The question for LaSF (P4/nmm) is at which biaxial strain in the (001) plane its isotopically pure lattice thermal conductivity at 300 K reaches 5.5 W/(m K), within 0.1 W/(m K). We answer it with PET-MAD-S 1.6 calculations in UPET. Runs exist for -1.5, 0, +1.5 and +3 % and for no other settings, so the question has to be answered on this grid.

The first run, at +1.5 %, gives 3.8 W/(m K). This value lies below the target. One run alone does not tell us in which direction to go, so we try +3 % next and obtain 3.1 W/(m K). A straight line through the last two runs reaches the target at about −2.1 %. The nearest setting available is −1.5 %, which gives 5.5 W/(m K). Since this lies within the tolerance, no further runs are needed. In total the search took three runs.